Which of these 8 crystals with the half-Heusler structure has a density of 7.9 g/cm³, give or take 0.1 g/cm³? One candidate at a time, LDA calculations in ABINIT 10.8.3 answer that. The table lists the known mean atomic mass for each candidate.

```
candidate,mean atomic mass (u)
CaAuP,89
InNiBi,127
LiZnAs,49
YNiSb,90
InIrP,113
TiRuTe,92
CaAuSb,120
CaAuBi,149
```

Going by earlier results for crystals with the half-Heusler structure, those with a higher mean atomic mass mostly have a higher density. This guides which one to try.

I began with TiRuTe and got a density of 8.4 g/cm³.

Since the result is above the target, I picked CaAuP, with a lower mean atomic mass of 89 u, and got 7.2 g/cm³.

With the last result too low, YNiSb follows (mean atomic mass 90 u, which is higher), and it gives 7.5 g/cm³.

After three runs, I have to report no hit. The guiding rule, together with what the runs gave, puts the mean atomic mass of the wanted crystal between 90 u and 92 u, with 7.9 g/cm³ as the aim. No candidate left untried falls there. Nearest was YNiSb, with 7.5 g/cm³.